# Crystals that contain bismuth and their formation energies: finding the one we needed

We had 13 crystals that contain bismuth and wanted one with a formation energy of -0.956 eV/atom, give or take 0.050 eV/atom. Each candidate took its own r2SCAN+D3(BJ) calculation in the unnamed plane-wave code, one after the other. The table below gave the volume per atom for every candidate, taken from earlier calculations.

| candidate | structure | volume per atom (Å³) |
|---|---|---|
| BiSbTe3 | P2/m | 33.916 |
| NbIr2BiS8 | Pmn2_1 | 20.573 |
| KZr2BiO6 | C2/m | 18.088 |
| BiBr | C2/m | 35.051 |
| Bi4Sb2Te9 | C2/m | 34.455 |
| MgBi2O6 | P4_2/mnm | 12.593 |
| BiSbS3 | C2/m | 25.839 |
| NaBiS2 | Cccm | 23.054 |
| K3Au3Bi2 | P-6m2 | 28.896 |
| Sc2Bi2AsCl | P3m1 | 26.276 |
| Bi4Te3S3 | P2/m | 30.619 |
| Bi5SbTe7Se2 | P3m1 | 33.163 |
| K3Na3Bi2 | P-6m2 | 37.025 |

Earlier results for crystals that contain bismuth showed that those with a larger volume per atom mostly had a higher formation energy. We used that to guide the choice.

The first candidate was Bi4Te3S3, and its formation energy came out as -0.337 eV/atom. That was too high, so the next crystal had a smaller volume per atom. It was NaBiS2, with 23.054 Å³, and it gave -0.957 eV/atom. So this was the crystal we had been looking for.